We want to find, among 9 crystals that contain magnesium, one with a refractive index at 589 nm with excitons of 2.27 give or take 0.02. Each candidate is calculated in turn using VASP 6.6.1 with G0W0+BSE. We started from structures that had been relaxed with PBEsol.

For every candidate the mean atomic mass is known in advance, as shown here.

| candidate | structure | mean atomic mass (u) |
|---|---|---|
| MgAlGaO4 | Imma | 26.43 |
| MgZnAl2Ga2O8 | Imm2 | 29.36 |
| Ca2MgS3 | Immm | 33.44 |
| MgZnS2 | P-4m2 | 38.45 |
| MgO | rock salt | 20.15 |
| Mg2GeO4 | spinel | 26.46 |
| Ca2MgSe3 | Immm | 56.90 |
| MgS | wurtzite | 28.18 |
| Ca2MgO3 | Immm | 25.41 |

In earlier results for crystals that contain magnesium, the refractive index at 589 nm with excitons was mostly higher where the mean atomic mass was higher. We use that to pick the next candidate.

To begin, we calculate Mg2GeO4 and obtain 1.72.

The result is below the target. Next is Ca2MgSe3, whose mean atomic mass is higher at 56.90 u, and it comes out at 2.42.

The result is above the target. Next is MgZnS2, whose mean atomic mass is lower at 38.45 u, and it comes out at 2.26.

This crystal meets the target within the tolerance. The search took three runs in total.